Finding the share of Si replaced by P that gives Si2Ge (Cm) a chosen lattice parameter a

At what share of Si replaced by P is the lattice parameter a of Si2Ge (Cm) equal to 20.612 Å, within 0.020 Å? GFN1-xTB calculations in tblite give the answer. Runs are possible only at the following settings: 0, 3.12, 6.25 and 12.5 %.

Starting at 12.5 % gives 20.409 Å. Starting at the extreme setting left a value that is too low. Every remaining setting lies on one side. The next run uses 3.12 % and gives 20.712 Å. A linear estimate from the last two runs puts the target near 6.2 %. The closest setting, 6.25 %, gives 20.599 Å. Close enough to the target. Search finished after three runs.